Which of 11 crystals that contain magnesium reaches a transverse speed of sound of 2.3 km/s, within 0.1 km/s? We compute candidates one by one using PET-OMAD-S in UPET. The mean atomic mass is already known for every candidate:

| candidate | structure | mean atomic mass (u) |
|---|---|---|
| Mg3Cd5Te8 | Cm | 103 |
| Mg3Ag5 | C222 | 77 |
| Mg2Cd6Se5S3 | R3m | 76 |
| Mg5Te3Se2 | R3m | 66 |
| Mg4HfN4 | P-43m | 37 |
| MgZnSe2 | P-4m2 | 62 |
| MgAl4SnN6 | Cm | 28 |
| Mg2HgS3 | P3m1 | 58 |
| MgO | wurtzite | 20 |
| MgZnSe2 | Cm | 62 |
| Mg6Cd2SeS7 | Cm | 42 |

Earlier results for crystals that contain magnesium show that those with a higher mean atomic mass mostly have a lower transverse speed of sound. This guides the choice of candidates.

We begin the search at Mg4HfN4, which yields 3.9 km/s. That is too high, so we move to a crystal with a higher mean atomic mass: Mg2Cd6Se5S3, at 76 u. It gives 2.4 km/s. The result meets the target of 2.3 km/s, so this crystal is the answer.